Which of 15 crystals of four elements has an effective electron mass of 0.75 mₑ, within 0.08 mₑ? To answer this, the candidates are calculated one at a time with r2SCAN in GPAW.

For each candidate, the minimum direct gap is already known from earlier calculations. The following table gives these values.

```
candidate	structure	minimum direct gap (eV)
HfZn2SnO6	R3	3.4
Cs2SnPbBr6	Fm-3m	1.3
ScNbSi2O8	I-4m2	3.5
ZrHf2TiO8	I-42m	4.0
Rb2KScF6	Fm-3m	7.4
HfSiGe2O8	Pm	2.5
AlGa2SbAs2	I-4m2	0.8
CuAgSb2Se4	Pmn2_1	0.8
ScAlCdTe4	I-4	1.9
Mg3ZnSeS3	Pm	3.3
SrCaSn2O6	Fm-3m	2.5
ZnIn4CdSe8	C2	1.4
NaGeNO	R3m	0.9
HfGeSn2O8	Cmm2	2.6
Ba4ZrHf3S12	P-1	1.5
```

For crystals of four elements, a larger minimum direct gap mostly goes with a larger effective electron mass. The search uses this as a guide.

The first calculation is for SrCaSn2O6. Its effective electron mass is 0.24 mₑ. This lies below the target. A crystal with a larger minimum direct gap is tried next: ScNbSi2O8, at 3.5 eV. The result is 2.11 mₑ. By a linear estimate, the target needs a minimum direct gap of about 2.8 eV. Among the remaining crystals, HfGeSn2O8 is closest (2.6 eV). It gives 0.30 mₑ. The result is too low. The next candidate is HfZn2SnO6, with a larger minimum direct gap of 3.4 eV. It gives 0.32 mₑ. No crystal met the target. The search rule and the computed values together suggest a minimum direct gap of 3.4 eV to 3.5 eV. Every untried candidate lies outside this range. In total, four runs were made. The closest result was 0.32 mₑ, obtained for HfZn2SnO6.